### Search over pressure for the band gap of Ba2ZrSnO6 (Fm-3m)

The pressure at which Ba2ZrSnO6 (Fm-3m) has a band gap of 4.5 eV (tolerance 0.1 eV) is determined from a series of PBEsol calculations with VASP 6.6.1. Calculations are available only at 0, 1.5, 3 and 4.5 GPa.

Starting at 0 GPa, the value obtained is 4.1 eV. The value from the first run, taken at the outermost setting, was too low. This left one side of the range open, and 3 GPa was tried next, with the result 4.3 eV. The target has not yet been reached in this direction. At 4.5 GPa, further on, the value is 4.5 eV. The deviation from the target 4.5 eV is within the tolerance, so the search stops here.